This section records a search for the pressure at which the lattice parameter c of Ga2TeSe (P-6m2) equals 15.60 Å to within 0.05 Å. All runs used PET-MAD-S 1.6+D3(BJ) in UPET 0.3.1. My runs can be set up at 0, 1, 2, 3 and 4 GPa and nowhere else.

My first run was at 0 GPa, and the result is 16.42 Å. So far the value is too high. Since pressure usually shortens the lattice parameters, I moved to 2 GPa, which gives 15.81 Å. A straight line through the last two runs reaches the target at about 2.7 GPa. The nearest setting available is 3 GPa, which gives 15.63 Å. This is within the tolerance, so I ended the search here.